For BN (wurtzite), the aim is a volume per atom of 9.726 Å³, within 0.300 Å³, and the share of N replaced by P needed for it is sought through calculations with LDA in the unnamed code. Runs could be performed at 0, 25, 50, 75 and 100 % and at no other settings.

To begin with, a run at 50 % gives 8.431 Å³.
This is too low, and one run does not show which way to go, so a second run is made at 75 %. It gives 9.896 Å³.
That result is within the tolerance, and no further runs were needed.
By interpolation, the value would be exactly 9.726 Å³ at about 72.1 %.